The question is which strain along [0001] under uniaxial stress gives Zr5Hf3N8 (P-6m2) a density of 9.71 g/cm³, with a tolerance of 0.01 g/cm³. r2SCAN calculations in VASP settle it. The available settings are -1.5, -0.75, 0, +0.75 and +1.5 %. No other setting can be run.

The search begins at +1.5 %, with a result of 9.57 g/cm³.

It is known that stretching a crystal usually lowers its density. Because the current value is too low, the next run used 0 % and obtained 9.66 g/cm³.

Drawing a straight line through the last two results puts the target near -0.83 %. The run at -0.75 %, the nearest setting, gives 9.71 g/cm³.

Since the result is within the tolerance, the search ends.

Taken together, the runs form the sequence shown in the table below, from first to last.

| strain (%) | density (g/cm³) |
|---|---|
| 1.5 | 9.57 |
| 0 | 9.66 |
| -0.75 | 9.71 |